# Search among crystals that contain germanium for a target net spin moment per atom

This search covers 12 crystals that contain germanium. It looks for a net spin moment per atom of 1.37 μB, within 0.05 μB. Each run is a PBE calculation in VASP 6.6.1 for a single candidate.

Input data: the mean nearest-neighbour distance of each candidate, from earlier calculations.

```
candidate    structure  mean nearest-neighbour distance (Å)
Co2SiGe           Pmma                                 2.39
Pd3Ru3Si2Ge        P-6                                 2.46
EuZn2Ge2        I4/mmm                                 2.71
FeCo3Si3Ge          R3                                 2.32
EuIr2Ge2        I4/mmm                                 2.63
VCuGe2O6            R3                                 1.92
Co2PdPtGe2       P-6m2                                 2.52
FeGe          P6_3/mmc                                 2.36
Fe4Si3Ge            R3                                 2.30
MnPtGe        P6_3/mmc                                 2.60
VCo2Ge         Heusler                                 2.50
TiCo6SiGe5       P-6m2                                 2.41
```

Among crystals that contain germanium, a larger mean nearest-neighbour distance mostly goes with a larger net spin moment per atom. Earlier results show this. The search uses it as a guide.

The first calculation is for VCuGe2O6. The result is 0.20 μB. The last result is too low. A crystal with a larger mean nearest-neighbour distance is next. This is Co2SiGe, with a mean nearest-neighbour distance of 2.39 Å. It gives 0.27 μB. Too low. The next pick is EuZn2Ge2, whose mean nearest-neighbour distance is larger, at 2.71 Å. It gives 1.40 μB. The condition is fulfilled by this crystal. No further candidates are examined.